Screening crystals of space group P4_2/mnm for a target minimum optical phonon frequency

This search covers 10 crystals of space group P4_2/mnm. The target minimum optical phonon frequency is 20.79 cm⁻¹, within 5.00 cm⁻¹. Candidates are calculated one after the other with PBEsol in VASP 6.6.1. Known values of volume per atom from earlier calculations are given in the table for each candidate.

| candidate | volume per atom (Å³) |
|---|---|
| Ge | 25.9 |
| SiO2 | 7.9 |
| InP | 26.8 |
| GaP | 21.2 |
| GeO2 | 9.4 |
| Li2PtF6 | 10.9 |
| SnO2 | 12.2 |
| CuO | 11.7 |
| NiF2 | 10.9 |
| Li2TiF6 | 10.6 |

For crystals of space group P4_2/mnm, earlier results link volume per atom and minimum optical phonon frequency. A larger volume per atom mostly comes with a lower minimum optical phonon frequency. The choice below follows this. Run 1 is for CuO. It gives 40.73 cm⁻¹. The last result is too high, so the search moves to a larger volume per atom. SnO2 (12.2 Å³) gives 102.82 cm⁻¹. SnO2 moved the value away from the target, against the rule of thumb. The volume per atom alone does not decide the result. The search continues. Since the value exceeded the target, the next candidate had a larger volume per atom. This was GaP (21.2 Å³), which gave 18.47 cm⁻¹. It meets the target of 20.79 cm⁻¹ within the tolerance. The search stops after three runs.